The question is at which strain along [11-20] under uniaxial stress the density of Sc5Al2N7 (R-3m) reaches 4.39 g/cm³, to within 0.01 g/cm³. We answer it by calculation with PET-OMAD-S+D3(BJ) in UPET 0.3.1. The calculations are limited to a fixed set of settings, namely 0, +1.5, +3 and +4.5 %, and no values in between are available.

At +4.5 %, the starting point, the result is 4.31 g/cm³. The value so far is too low. Since stretching a crystal usually lowers its density, the next setting should lie on the side this indicates, and so we take +3 %, which gives 4.35 g/cm³.

A linear estimate from the last two runs puts the target at roughly +1.5 %. The nearest setting is +1.5 %, which gives 4.39 g/cm³. With this the target of 4.39 g/cm³ is reached within the tolerance, and the search ends after three runs.